The aim is to find the pressure at which the volume per atom of La2ScFeO6 (P4/mmm) reaches 12.37 Å³, within 0.04 Å³. This is determined by calculations with PBE in VASP. Runs can be performed at 0, 3, 6 and 9 GPa, and at no other setting.

Starting at 0 GPa, the calculation returns 12.47 Å³.

It is known that pressure lowers the volume per atom. As the value was too high, the search moved to 3 GPa, and the result was 12.25 Å³.

Neither 0 GPa nor 3 GPa gives a result within the tolerance of the target value, although the target of 12.37 Å³ lies between their results and no setting lies between them. The best available result is 12.47 Å³, at 0 GPa. By linear interpolation, the target would be reached near 1.4 GPa.